This section searches 11 films that contain zirconium for a density of states near the Fermi level of 1.05 states/eV per atom, with a tolerance of 0.03 states/eV per atom. The calculations use r2SCAN in VASP 6.6.1 and proceed candidate by candidate.

The following table gives the mean nearest-neighbour distance of the candidates. The values come from earlier calculations.

```json
[
  {"candidate": "Zr2TaC2N(001)", "crystal structure": "I4/mmm", "film": "6.8 Å", "mean nearest-neighbour distance (Å)": 2.20},
  {"candidate": "ZrB2(11-20)", "crystal structure": "P6/mmm", "film": "4.7 Å", "mean nearest-neighbour distance (Å)": 2.01},
  {"candidate": "ZrVC2(11-20)", "crystal structure": "R-3m", "film": "7.8 Å", "mean nearest-neighbour distance (Å)": 2.07},
  {"candidate": "Zr3HfNbN5(010)", "crystal structure": "Imm2", "film": "4.5 Å", "mean nearest-neighbour distance (Å)": 2.19},
  {"candidate": "ZrTiSi2Ge2(100)", "crystal structure": "C2", "film": "8.7 Å", "mean nearest-neighbour distance (Å)": 2.57},
  {"candidate": "ZrNbC2(11-20)", "crystal structure": "R-3m", "film": "9.6 Å", "mean nearest-neighbour distance (Å)": 2.17},
  {"candidate": "ZrMo2N3(010)", "crystal structure": "Cmc2_1", "film": "22.5 Å", "mean nearest-neighbour distance (Å)": 2.16},
  {"candidate": "ZrOs2(10-10)", "crystal structure": "P6_3/mmc", "film": "9.0 Å", "mean nearest-neighbour distance (Å)": 2.63},
  {"candidate": "ZrTi2CN2(110)", "crystal structure": "I4mm", "film": "6.6 Å", "mean nearest-neighbour distance (Å)": 2.10},
  {"candidate": "ZrNi(010)", "crystal structure": "Cmcm", "film": "4.9 Å", "mean nearest-neighbour distance (Å)": 2.60},
  {"candidate": "ZrNb2CN2(010)", "crystal structure": "Immm", "film": "4.5 Å", "mean nearest-neighbour distance (Å)": 2.16}
]
```

Earlier work on films that contain zirconium shows a common tendency. Those with the larger mean nearest-neighbour distance mostly also have the higher density of states near the Fermi level. The next candidate is chosen with this in mind.

A first calculation for ZrTiSi2Ge2(100) gives a density of states near the Fermi level of 0.44 states/eV per atom. Since the value is too low, the next candidate should have a larger mean nearest-neighbour distance. For ZrOs2(10-10) (2.63 Å), the result is 1.06 states/eV per atom. This meets the target of 1.05 states/eV per atom within the tolerance. The crystal sought has been found after two runs.